## Finding the biaxial strain in its plane at which ZrTiSnSe6 (single layer) reaches a target ionisation energy

This section determines which biaxial strain in its plane brings the ionisation energy of ZrTiSnSe6 (single layer) to 6.39 eV within 0.02 eV, using HSE06 in VASP. Structural relaxation preceded these calculations and was performed with r2SCAN. Calculations are available only at -1.2, 0, +1.2 and +2.4 %.

The first run, at 0 %, gives 6.20 eV. A value below the target after one run leaves the direction open, so the next run is placed at +2.4 %. The result is 6.40 eV. This meets the target 6.39 eV within the tolerance, and no further run is needed. The runs, interpolated, suggest that exactly 6.39 eV corresponds to about +2.28 %.